In this exercise we look among 11 crystals of space group R3m for one with a band gap of 1.038 eV, within 0.100 eV. The band gap is calculated for one candidate at a time with r2SCAN-L in VASP 6.6.1. Earlier calculations already give the formation energy for each candidate, as listed in the following table.

<table>
<tr><th>candidate</th><th>formation energy (eV/atom)</th></tr>
<tr><td>MgSc2O4</td><td>−3.40</td></tr>
<tr><td>Cu3AsSe3S</td><td>−0.18</td></tr>
<tr><td>BaSbH</td><td>−0.74</td></tr>
<tr><td>Sc2ZnO4</td><td>−3.03</td></tr>
<tr><td>Sc2CdO4</td><td>−2.92</td></tr>
<tr><td>B5SbAs4</td><td>0.05</td></tr>
<tr><td>Cu3AsSeS3</td><td>−0.23</td></tr>
<tr><td>BaAsH</td><td>−0.88</td></tr>
<tr><td>BaPH</td><td>−0.90</td></tr>
<tr><td>ZrHf2N2</td><td>−1.58</td></tr>
<tr><td>B5As4P</td><td>−0.13</td></tr>
</table>

The choice of candidates is guided by earlier results for crystals of space group R3m, in which a higher formation energy mostly comes with a smaller band gap.

As a first candidate we take BaAsH, which gives 0.859 eV. The result lies below the target. Following the rule of thumb, we pick a crystal whose formation energy is lower, namely BaPH (−0.90 eV/atom), and obtain 0.990 eV. This matches the target of 1.038 eV, so the search stops after two runs.